Calculations with WC in SIESTA 5.4.2 were used to find at which biaxial strain in its plane the band gap of MgSnSeS (single layer) came to 1.242 eV, within 0.010 eV. The calculations could be set up only at the following settings: 0, +0.75, +1.5 and +2.25 %.

The first run, at +1.5 %, gave 1.315 eV. The value exceeded the target, and one run alone gave no direction. A run at +0.75 % followed and gave 1.401 eV.

The straight line through the two latest points met the target at about +2.14 %. At +2.25 %, the nearest available setting, the result was 1.238 eV. The result matched the target of 1.242 eV within the tolerance, and no further runs were made.

The following table records every run described above, in order of execution.

| strain (%) | band gap (eV) |
|---|---|
| 1.5 | 1.315 |
| 0.75 | 1.401 |
| 2.25 | 1.238 |